Locating the share of Ga replaced by Al that yields a desired band gap for LuGa3O6 (Cm)

Using Quantum ESPRESSO with PBE, we search for the share of Ga replaced by Al that brings the band gap of LuGa3O6 (Cm) to 4.078 eV within 0.090 eV. Only the settings 0, 33.3, 66.7 and 100 % are admissible for the calculations.

We start at 0 % and obtain 2.285 eV. The first run used a setting at one end of the available range and gave a value below the target, so only settings on one side remain. The next run, at 33.3 %, gives 2.864 eV.

The change was in the right direction but too small. Moving further, to 66.7 %, yields 3.266 eV. The last step went in the right direction but not far enough, so 100 % is next. It gives 4.052 eV. This lies within the tolerance, and the search ends after four runs.